WO3 (ReO3 type): in-plane stress against biaxial strain in the (111) plane

We seek the biaxial strain in the (111) plane at which WO3 (ReO3 type) has an in-plane stress of −2.4 GPa, to within 0.5 GPa. The in-plane stress is calculated with PBE using VASP. Consider only -1.6, -0.8, +0.8 and +1.6 %, since runs at any other setting are not possible here.

We begin at −1.6 % and obtain −4.8 GPa. The value so far is too low. Since more stretching needs more tensile stress, the next setting is +0.8 %. It gives 2.3 GPa.

Drawing a straight line through the last two results puts the target near −0.79 %. The closest setting available is −0.8 %. It gives −2.4 GPa. This meets the target: at −0.8 % the value is −2.4 GPa. The search took three runs.